# CaZn2P2 (P-3m1): setting the minimum direct gap by strain along [0001] under uniaxial stress

The question is which strain along [0001] under uniaxial stress brings the minimum direct gap of CaZn2P2 (P-3m1) to 1.38 eV, within 0.01 eV. Calculations with r2SCAN in VASP answer it. Runs are possible only at -3, -2, -1 and 0 %.

Run one is at 0 %. It gives 1.44 eV.

The first setting lay at the edge of the range. The resulting value was too high. The search could only continue in one direction. It continued with −2 %. The value there is 1.29 eV.

A straight line through the last two results points to roughly −0.8 %. The next run uses −1 %, the nearest setting. It yields 1.38 eV.

This meets the target of 1.38 eV within the tolerance. The search stops after three runs.